The share of Co replaced by Ni that gives Hf3Co2Si3 (Cmcm) a chosen volume per atom

We seek the share of Co replaced by Ni for which the volume per atom of Hf3Co2Si3 (Cmcm) equals 14.79 Å³ within 0.01 Å³. The calculations are done with PBEsol using the unnamed code. Only the settings 0, 25, 50, 75 and 100 % were available for the runs.

At 100 %, the calculation yields 14.87 Å³. Since the first setting lies at one end of the range, a result that is too high leaves only one side open. The search moves to 75 %. This run gives 14.84 Å³. A straight line through the last two runs reaches the target at about 33 %. The nearest available setting is 25 %. It gives 14.79 Å³. This value meets the target of 14.79 Å³ within the tolerance. The search is complete.